ZnSiN2 (P-6m2): lattice parameter a against pressure

This search varies the pressure for ZnSiN2 (P-6m2). The target is a lattice parameter a of 3.129 Å, give or take 0.002 Å. The calculations use PBE+D3(BJ) in CP2K 2026.2. Runs are possible only at 0, 3, 6 and 12 GPa.

The first run, at 0 GPa, gives 3.143 Å.

The current value is too high. The next setting follows from physics, because pressure usually shortens the lattice parameters. We choose 3 GPa. It yields 3.129 Å. The tolerance is met, so the search ends. It took two runs in total.